Which of 8 crystals of space group I-42d has a minimum direct gap of 1.63 eV, within 0.06 eV? The minimum direct gap is calculated with PBE0 in the unnamed plane-wave code, one candidate at a time. For each candidate the mean nearest-neighbour distance is already known from earlier calculations:

```
candidate	mean nearest-neighbour distance (Å)
GaCuSe2	2.43
ZnGeSb2	2.65
CuBSe2	2.16
ZnGeP2	2.34
AlCuSe2	2.41
InCuSe2	2.49
CdGeP2	2.39
ZnGeAs2	2.45
```

Among crystals of space group I-42d, a larger mean nearest-neighbour distance mostly goes with a smaller minimum direct gap, according to earlier results. We use this to choose the next candidate.

We begin with GaCuSe2. Its minimum direct gap comes out as 2.02 eV.

The value exceeds the target, which points to a crystal with a larger mean nearest-neighbour distance. InCuSe2 has 2.49 Å, and its calculation gives 1.47 eV.

The linear estimate from the last two results is a mean nearest-neighbour distance of about 2.47 Å. Of the crystals left, ZnGeAs2, at 2.45 Å, is nearest, and it gives 1.62 eV.

This is the crystal we were looking for, so the search ends here.